# Finding the strain along [010] under uniaxial stress that gives SnSeS (C2/m) a chosen transverse strain

The aim is a transverse strain of 0.14 % for SnSeS (C2/m), within 0.03 %, and the setting to vary is the strain along [010] under uniaxial stress. Each run is a PBE+D3(BJ) calculation in the unnamed code. My calculations are limited to the following settings: -1, -0.5, +0.5 and +1 %.

I begin at −1 %, which gives 0.30 %. I have a value that is too high. Because a crystal that is stretched in one direction usually shrinks across it, the next setting to try is +0.5 %, and it yields −0.15 %. Drawing a straight line through the last two results, I expect the target near −0.47 %. I take the closest available setting, −0.5 %, and get 0.15 %. That is within the tolerance, so I stop here.